For SrTi2PbO6 (Imm2), we searched for the strain along [001] under uniaxial stress yielding a volume per atom of 12.79 Å³ within 0.02 Å³, with each run calculated at the PBE level in the unnamed plane-wave code. Runs can be carried out only at -1.5, 0, +1.5 and +3 %, with no intermediate settings.

The first run, at 0 %, gives 12.65 Å³. With the current value too low, the choice of the next setting follows from the fact that stretching a crystal usually gives it more volume. Accordingly, +1.5 % is calculated next and yields 12.78 Å³. The result lies close enough to 12.79 Å³ to fall within the tolerance, and no further runs are needed.